The share of Ca replaced by Sr is sought at which the entropy at 298 K of Ca3BiN (Pm-3m) comes to 38.29 J/(K·mol of atoms), to within 0.40 J/(K·mol of atoms). Runs use PET-OMAD-S with UPET 0.3.1. Calculations are available only at 0, 33.3, 66.7, 83.3 and 100 %.

The search begins at 100 % with a result of 40.76 J/(K·mol of atoms).

Because the first run, at the end of the range, gave too high a value, all remaining candidates lie on one side. The next is 66.7 %, with a result of 38.42 J/(K·mol of atoms).

The run at 66.7 % gives 38.42 J/(K·mol of atoms), which meets the target of 38.29 J/(K·mol of atoms).